# Searching crystals that contain lithium for a target Fermi velocity

Using Elk at the WC level, I search 8 crystals that contain lithium for a Fermi velocity of 9.989 ×10⁵ m/s, with a tolerance of 0.300 ×10⁵ m/s, calculating one candidate at a time. For the crystal structures, I relied on a prior relaxation performed with PBEsol.

Below, the candidates are listed with their mean atomic mass, which is already known.

```json
[
  {"candidate": "LiGaCdPt", "structure": "F-43m", "mean atomic mass (u)": 96.0},
  {"candidate": "Li2AlPd", "structure": "F-43m", "mean atomic mass (u)": 36.8},
  {"candidate": "Li2InPd", "structure": "F-43m", "mean atomic mass (u)": 58.8},
  {"candidate": "LiNiSO", "structure": "R3m", "mean atomic mass (u)": 28.4},
  {"candidate": "NaLi3", "structure": "Fm-3m", "mean atomic mass (u)": 11.0},
  {"candidate": "Li2GaPd", "structure": "F-43m", "mean atomic mass (u)": 47.5},
  {"candidate": "Li2TiAl", "structure": "Heusler", "mean atomic mass (u)": 22.2},
  {"candidate": "LiGaAgPt", "structure": "F-43m", "mean atomic mass (u)": 94.9}
]
```

In earlier results for crystals that contain lithium, candidates with a higher mean atomic mass mostly showed a higher Fermi velocity. I choose the next candidate accordingly.

For the first candidate, Li2GaPd, the calculation gives 8.654 ×10⁵ m/s. Since the value is too low, the next candidate should have a higher mean atomic mass. I take Li2InPd (58.8 u), which yields 8.933 ×10⁵ m/s. With the result below the target, I move to LiGaAgPt, whose mean atomic mass of 94.9 u is higher. The calculation gives 9.951 ×10⁵ m/s. This crystal matches the target of 9.989 ×10⁵ m/s within the tolerance, so it is the one I was looking for. The search took three runs.